We want to find the pressure at which MnCo2 (CdI2 type) has a mean nearest-neighbour distance of 2.3807 Å, allowing a tolerance of 0.0008 Å. The calculations use LDA in GPAW. The available settings for this search are 0, 2.5, 5 and 7.5 GPa, so the answer has to be taken from these alone.

The first run, at 7.5 GPa, gives 2.3652 Å. With the value too low, the choice of the next setting follows from the fact that pressure usually brings the atoms closer together. Accordingly, 2.5 GPa is tried next, and it yields 2.3756 Å. Based on a linear estimate through the last two runs, the target should lie at about 0.0 GPa. At 0 GPa, the nearest available setting, the result is 2.3809 Å. Since this matches the target of 2.3807 Å within the tolerance, no further runs are needed.